Setting the volume per atom of RbBr (rock salt) by adjusting the biaxial strain in the (001) plane

At which biaxial strain in the (001) plane does the volume per atom of RbBr (rock salt) come to 42.20 Å³, within 0.10 Å³? This is determined here with vdW-DF-cx calculations carried out in SIESTA 5.4.2. The calculations are possible at the settings -1.6, -0.8, 0, +0.8 and +1.6 % and at no others.

Starting at -1.6 %, the calculation returns 39.83 Å³. Stretching a crystal usually gives it more volume, as is known from physics. With the current value too low, this fixes the side on which the next setting lies, and -0.8 % was therefore run. Its result was 40.43 Å³. By a linear estimate from the two most recent runs, the target lies at about +1.56 %. The calculation at the nearest available setting, +1.6 %, gives 42.25 Å³. This result lies close enough to the target, so no further runs are needed.

The following table gathers the runs described above and gives them in the order in which they were done.

<table>
<tr><th>strain (%)</th><th>volume per atom (Å³)</th></tr>
<tr><td>-1.6</td><td>39.83</td></tr>
<tr><td>-0.8</td><td>40.43</td></tr>
<tr><td>1.6</td><td>42.25</td></tr>
</table>